Pressure and the lattice parameter a of GaRu (CsCl type)

The question addressed here is at which pressure the lattice parameter a of GaRu (CsCl type) comes to 2.9911 Å, allowing a deviation of 0.0010 Å. Calculations with r2SCAN, run in the unnamed plane-wave code, are used to answer it. Because runs are possible only at 0, 1.5, 3, 4.5 and 6 GPa, any setting outside this list lies beyond what the data set can address.

The first run, at 0 GPa, gives 2.9979 Å. The result up to here was too high. Given that pressure usually shortens the lattice parameters, the appropriate next setting was 3 GPa, and it gave 2.9851 Å. According to a linear estimate based on the last two runs, the target is reached at about 1.6 GPa. The nearest available setting is 1.5 GPa, where the result is 2.9914 Å. With this the search was complete, since the result is within the tolerance.